The strain along [110] under uniaxial stress at which the density of BP (zinc blende) reaches 2.91 g/cm³, within 0.01 g/cm³, was determined from BLYP calculations performed with the unnamed code. The available settings are restricted to -2, -1, 0, +1 and +2 %.

The search was started at +1 %, where 2.84 g/cm³ was found.

The value obtained so far was too low. Since stretching a crystal usually lowers its density, the search moved to 0 %, which gave 2.86 g/cm³.

A straight line through the last two runs reaches the target at about −2.5 %. The nearest available setting, −2 %, gave 2.91 g/cm³.

The deviation from the target of 2.91 g/cm³ is smaller than the tolerance, and the search was stopped at this point.